The search looks among 11 crystals that contain indium for one with a band gap of 1.0 eV, to within 0.1 eV. Candidates are calculated one after the other with revPBE+D3(BJ) in CP2K. Structural relaxation was done beforehand with PBE, a different method from that of the calculations themselves.

For each candidate, the mean atomic mass is already known:

| candidate | structure | mean atomic mass (u) |
|---|---|---|
| MgZnIn4O8 | F-43m | 48.4 |
| AlGaIn3As5 | Cm | 81.6 |
| GaInCu2O4 | P-3m1 | 47.0 |
| AlGaIn2Cd2O8 | C2/m | 48.5 |
| GaInCdO4 | Imma | 51.6 |
| GaInS3 | R3c | 56.1 |
| Ga3InP4 | Cm | 56.0 |
| Ga3InAs4 | Cm | 78.0 |
| Ga3InO6 | Cm | 42.0 |
| GaInO3 | C2/m | 46.5 |
| In2SbN | R-3m | 91.4 |

Among crystals that contain indium, a higher mean atomic mass has mostly gone with a smaller band gap in earlier results, and the search uses this as a guide. For the first candidate, Ga3InO6, the result is 1.4 eV. To bring the value down, a crystal with a higher mean atomic mass is chosen: AlGaIn2Cd2O8, at 48.5 u. It gives 1.3 eV. Since the value is too high, the search turns to a higher mean atomic mass, choosing GaInS3 (56.1 u). It gives 0.1 eV. Joining the last two results with a straight line points to a mean atomic mass of roughly 50.4 u. Of those left, GaInCdO4, at 51.6 u, is nearest. It gives 1.1 eV. With this result the target is met, and the search among the crystals is complete.